### Picking a crystal by net spin moment per atom among films that contain oxygen

Among 8 films that contain oxygen, I looked for one with a net spin moment per atom of 0.32 μB, give or take 0.02 μB. Each candidate was calculated separately with r2SCAN in VASP. The atomic positions and cells were relaxed with PBEsol first, and the calculations here were run on those structures. Earlier calculations give the following density of states near the Fermi level for the candidates:

| candidate | crystal structure | film | DOS within 0.2 eV of the Fermi level (states/eV per atom) |
|---|---|---|---|
| Ti8V4C3O3(110) | – | 7 Å, V at the surface | 0.517 |
| Ti3Nb3Se2O10(100) | – | 10 Å, Se at the surface | 0.356 |
| Ni3S2O(001) | – | 14 Å, O at the surface | 0.545 |
| VO2(001) | rutile | 5.6 Å | 0.384 |
| Ti3O5(001) | Cmcm | 14.9 Å | 0.338 |
| Ti8Mn4C3O3(110) | – | 7 Å, Mn at the surface | 0.509 |
| Cr5Se4O6(001) | – | 7 Å, Se at the surface | 0.411 |
| TiVO4(100) | P-42_1m | 4.6 Å | 0.250 |

The earlier results for films that contain oxygen point to a trend: a higher density of states near the Fermi level mostly goes along with a larger net spin moment per atom. That's what guides the choice here. The first candidate is TiVO4(100), and its net spin moment per atom comes out at 0.17 μB. That's below the target. Next is Ti3O5(001), whose density of states near the Fermi level is higher at 0.338 states/eV per atom, and it gives 0.11 μB. Ti3O5(001) went in the opposite direction to what the density of states near the Fermi level suggested, so the density of states near the Fermi level is only a rough guide. Since the result is below the target, I picked a crystal with a higher density of states near the Fermi level, VO2(001) with 0.384 states/eV per atom, and got 0.33 μB. This crystal fits 0.32 μB, which means the search is over after three runs.